Problem: which of 13 crystals that contain oxygen has a volume per atom of 11.62 Å³, within 0.30 Å³? The volume per atom is calculated for one candidate at a time with LAK in VASP.

We start from the mean atomic mass, which is known for all candidates:

| candidate | mean atomic mass (u) |
|---|---|
| ScBiO3 (cubic perovskite) | 60.4 |
| RbSn4P3O12 (F-43c) | 42.3 |
| Ba2ZrSnO6 (P4/mmm) | 58.1 |
| ZrO2 (Pca2_1) | 41.1 |
| LiCoO2 (R-3m) | 24.5 |
| NbAlO4 (C2/m) | 30.6 |
| ZnPb2O3 (C2/m) | 88.0 |
| ZrO (rock salt) | 53.6 |
| WPbO4 (I4_1/a) | 75.8 |
| BaSrScNbO6 (R3) | 45.9 |
| WO3 (ReO3 type) | 58.0 |
| BeTeO4 (I-4) | 33.4 |
| La2AlBiO6 (P4/mmm) | 61.0 |

Here we rely on earlier results for crystals that contain oxygen, in which a higher mean atomic mass mostly goes together with a larger volume per atom.

To start, we take BaSrScNbO6, which gives 14.08 Å³.

Too high, then. Next is NbAlO4, whose mean atomic mass of 30.6 u is lower, and it yields 11.91 Å³.

This is the crystal we were looking for, so the search ends.